This search targets an ionisation energy of 5.456 eV (within 0.060 eV) among 13 films with (11-20) faces. I calculate candidates one by one with LDA in CP2K. The geometries come from an earlier relaxation with PBEsol, not from the method used for the properties.

Earlier calculations give the band gap for each candidate, as summarised below.

| candidate | crystal structure | film | band gap (eV) |
|---|---|---|---|
| InSb(11-20) | wurtzite | 6.9 Å | 0.6 |
| Si4GeC(11-20) | P3m1 | 3.6 Å | 0.6 |
| Si2Ge3Sn(11-20) | P3m1 | 6.1 Å, H-capped | 1.4 |
| InAlSb2(11-20) | P3m1 | 4.5 Å | 1.4 |
| SiGe6C(11-20) | P3m1 | 3.8 Å | 0.5 |
| NaBiTe2(11-20) | R3m | 7.9 Å | 0.8 |
| YAlO3(11-20) | R-3c | 10.5 Å | 4.0 |
| CuH(11-20) | wurtzite | 5.7 Å | 0.8 |
| MgGeN2(11-20) | R3m | 6.4 Å | 1.0 |
| AlInSbAs(11-20) | P3m1 | 4.3 Å | 1.7 |
| SnPb2Se3(11-20) | P-3m1 | 8.5 Å | 0.7 |
| AgHF2(11-20) | R-3m | 5.5 Å | 1.7 |
| Sn2TeSe(11-20) | R-3m | 8.7 Å | 0.5 |

Earlier results for films with (11-20) faces show that those with a larger band gap mostly have a higher ionisation energy. I use this trend to guide the choice of the next candidate. I begin with SiGe6C(11-20) and find an ionisation energy of 4.617 eV. Too low. A crystal with a larger band gap comes next, namely AlInSbAs(11-20) at 1.7 eV, which gives 5.488 eV. I find the target of 5.456 eV met by AlInSbAs(11-20), with 5.488 eV, after two runs.